The question is which biaxial strain in the (0001) plane brings the volume per atom of BN (P-6m2) to 9.06 Å³, within 0.03 Å³. Calculations with LDA in CP2K answer it. The set of possible settings is limited to 0, +1, +2 and +3 %.

The search starts at 0 %. The result is 8.72 Å³. The value so far is too low. It is known that stretching a crystal usually gives it more volume. This points to +2 %. The run there gave 9.07 Å³. This meets the target of 9.06 Å³ within the tolerance. The search stops after two runs. Exactly 9.06 Å³ corresponds to about +1.94 %, by interpolation between runs.